# Finding the biaxial strain in the (001) plane that gives Hf6CoNi3Si6 (Cm) the wanted strain normal to the plane

Using VASP 6.6.1 with PBEsol, I searched for the biaxial strain in the (001) plane at which the strain normal to the plane of Hf6CoNi3Si6 (Cm) comes to 1.139 %, within 0.100 %. For this check, the available settings are -1.5, -0.75, +0.75 and +1.5 %, so the answer has to come from one of those.

Starting point +0.75 %, result -0.504 %. The value so far is too low. Since a crystal that is stretched in a plane usually gets thinner across it, the next run goes to -1.5 %, which gives 1.117 %. Close enough to the target of 1.139 %. Done after two runs.